Which of 8 crystals of space group Ima2 that contain oxygen has an effective hole mass of 0.753 mₑ, to within 0.070 mₑ? The effective hole mass is calculated with PBEsol in VASP 6.6.1, one candidate at a time.

Each candidate has a known minimum direct gap from earlier calculations. They are as follows.

```
candidate  minimum direct gap (eV)
MgZnO2                       1.739
CO2                          7.106
TeSeO4                       2.853
MgZn2GeO4                    1.170
GaBSeO2                      1.643
NbAgSO2                      1.073
MgZn2CdO4                    0.883
In2Pb2O5                     1.144
```

Earlier results for crystals of space group Ima2 that contain oxygen show that those with a larger minimum direct gap mostly have a larger effective hole mass. This guides the choice here, though the rule is drawn from crystals of space group Ima2 that contain oxygen only.

For GaBSeO2, the first candidate, the effective hole mass is 2.456 mₑ. Since the value is too high, MgZn2CdO4 is chosen for its smaller minimum direct gap of 0.883 eV. Its result is 0.553 mₑ. Linear estimate from the last two results: a minimum direct gap of about 0.963 eV. The closest remaining candidate is NbAgSO2, at 1.073 eV. It gives 0.749 mₑ. This crystal is the one sought. The search is complete after three runs.